The task is to find which of 9 crystals that contain gallium has a shear modulus of 42.2 GPa, within 2.0 GPa. Single-candidate runs with PET-MAD-S 1.6 in UPET are used. Table: mean nearest-neighbour distance of the candidates, from earlier calculations.

```json
[
  {"candidate": "ScGaSb2 (R-3m)", "mean nearest-neighbour distance (Å)": 2.90},
  {"candidate": "GaIn2Sb2As (C2/m)", "mean nearest-neighbour distance (Å)": 2.81},
  {"candidate": "LaGaRu (P4/nmm)", "mean nearest-neighbour distance (Å)": 2.70},
  {"candidate": "AlGaPN (Pc)", "mean nearest-neighbour distance (Å)": 2.04},
  {"candidate": "GaAg6Sn (Pmm2)", "mean nearest-neighbour distance (Å)": 2.89},
  {"candidate": "GaIn2SbAs2 (P3m1)", "mean nearest-neighbour distance (Å)": 2.59},
  {"candidate": "GaIn2BiSb2 (Imm2)", "mean nearest-neighbour distance (Å)": 2.78},
  {"candidate": "AlGaInN3 (Pmm2)", "mean nearest-neighbour distance (Å)": 1.95},
  {"candidate": "Ga2CuGeN4 (P-6m2)", "mean nearest-neighbour distance (Å)": 1.90}
]
```

Earlier results for crystals that contain gallium show that those with a larger mean nearest-neighbour distance mostly have a lower shear modulus. This guides the choice of candidates.

Run 1: GaIn2Sb2As, shear modulus 21.1 GPa. Below target, so the next choice is GaIn2SbAs2, with a smaller mean nearest-neighbour distance of 2.59 Å. It yields 25.2 GPa. The result is too low. AlGaInN3, with a smaller mean nearest-neighbour distance of 1.95 Å, follows and gives 96.2 GPa. Since the result exceeds the target, the search turns to AlGaPN, whose mean nearest-neighbour distance is larger, at 2.04 Å. Its result is 64.2 GPa. The closest result was that of GaIn2SbAs2, 25.2 GPa. By the computed values and the search rule, the wanted mean nearest-neighbour distance lies between 2.04 Å and 2.59 Å. The list of untried candidates contains none in this range, and the search ends here without a match.